# Which of the crystals of three elements has the longitudinal speed of sound we want

Out of 13 crystals of three elements, we want the one with a longitudinal speed of sound of 7.571 km/s, give or take 0.100 km/s. Each candidate gets its own PET-OMat-S run in UPET 0.3.1.

Earlier calculations gave the volume per atom for every candidate. The table lists them.

| candidate | structure | volume per atom (Å³) |
|---|---|---|
| Nb3MoN4 | Pmm2 | 10.85 |
| CoNiCu2 | P3m1 | 11.26 |
| K5Cd2As3 | I4/mmm | 31.49 |
| TaReW2 | F-43m | 16.29 |
| V2ReW | Heusler | 14.31 |
| MgNi4Ge | P-6m2 | 12.12 |
| TiCo2W | P4/mmm | 13.07 |
| ScInN2 | P4/mmm | 12.33 |
| Ti2NiCu | P4/nmm | 13.93 |
| Ta4NiPt | I422 | 16.73 |
| KTiH3 | cubic perovskite | 12.88 |
| BPO4 | I-4 | 11.00 |
| VWN2 | P-3m1 | 9.49 |

For crystals of three elements, a larger volume per atom mostly goes with a lower longitudinal speed of sound. That is what earlier results show. So it guides our choice.

Start with ScInN2. It comes out at 7.173 km/s.

Below target. Next is Nb3MoN4, whose volume per atom is smaller, at 10.85 Å³. We get 8.198 km/s.

Linear estimate: a volume per atom of about 11.76 Å³. Closest remaining: MgNi4Ge, at 12.12 Å³. Value: 5.150 km/s.

Too low. So next we want a smaller volume per atom. That's BPO4, at 11.00 Å³. It gives 7.527 km/s.

That matches 7.571 km/s. This is the one. It took four runs.